# Tuning the effective electron mass of Ta2SbAsO8 (P1) by biaxial strain in the (001) plane

To find the biaxial strain in the (001) plane at which Ta2SbAsO8 (P1) had an effective electron mass of 1.68 mₑ, within 0.02 mₑ, a series of GLLB-SC calculations was run in GPAW. Prior to these calculations, r2SCAN had been used to relax the crystal structures. Only the settings -1.5, -0.75, 0, +0.75 and +1.5 % were available for the runs.

The first run, at 0 %, gave 1.77 mₑ. The value lay above the target, but one run did not indicate the direction of change. A second run at +1.5 % gave 1.61 mₑ.

A straight line through the last two runs reached the target at about +0.84 %. The nearest available setting was +0.75 %, which gave 1.68 mₑ. This met the target within the tolerance, which concluded the search.